Finding the pressure that gives Sr2NbBiO6 (I4/m) a target minimum direct gap

This search asks at which pressure the minimum direct gap of Sr2NbBiO6 (I4/m) reaches 3.349 eV, within 0.008 eV. HSE06@PBE calculations in GPAW answer it. Before these calculations, we relax all crystal structures with PBEsol. For this question, the data set offers runs at 0, 2.5, 5 and 7.5 GPa and nowhere else.

Starting at 0 GPa, the calculation gives 3.457 eV. A value that is too high at the outermost setting leaves only one direction open. The search therefore tries 5 GPa next and obtains 3.348 eV. This lies within the tolerance, so the search stops.